Task: among 11 crystals that contain germanium, find one with a band gap of 0.46 eV to within 0.10 eV. Candidates are calculated one after another with LDA in VASP.

For a start, here is the mean nearest-neighbour distance of each candidate from earlier calculations.

```
candidate    structure  mean nearest-neighbour distance (Å)
Si7GeSnC7         P3m1                                 1.92
Si2Ge            I-4m2                                 2.37
Ge5Sn3           P-43m                                 2.54
Ge5SnN8           R-3m                                 1.93
HfSi2GeN4O2         P1                                 1.71
ZrSi2GeN4O2         P1                                 1.73
Mo6SiGe           Pm-3                                 2.49
MgZnGe2O6           R3                                 1.89
Ti2W2SiGe         P4mm                                 2.55
SiGe3Sn2          P3m1                                 2.53
Y2Ge2O5          P-3m1                                 2.26
```

In earlier results for crystals that contain germanium, those with a larger mean nearest-neighbour distance mostly showed a smaller band gap. So we lean on the mean nearest-neighbour distance when choosing.

Starting with ZrSi2GeN4O2: 3.33 eV.

Too high, so we chose Si2Ge, with a larger mean nearest-neighbour distance of 2.37 Å. It gives 0.41 eV.

That matches 0.46 eV within the tolerance, so this is our crystal.